The aim is a band gap of 1.897 eV for MgZnO2 (P3m1), within 0.010 eV, by changing the pressure. Each setting was calculated with PBE, using VASP. Since the calculations can only be done at 0, 5, 10 and 15 GPa, the question really comes down to which of these settings gets closest.

The first run, at 0 GPa, gives 1.717 eV. Starting at an extreme setting has a useful consequence here: the value was too low, so every remaining candidate lies on the same side. The next run used 5 GPa and returned 1.813 eV. A straight line through the last two runs reaches the target at about 9.4 GPa. The nearest setting available is 10 GPa, which gives 1.897 eV. This result is within the tolerance, which ends the search.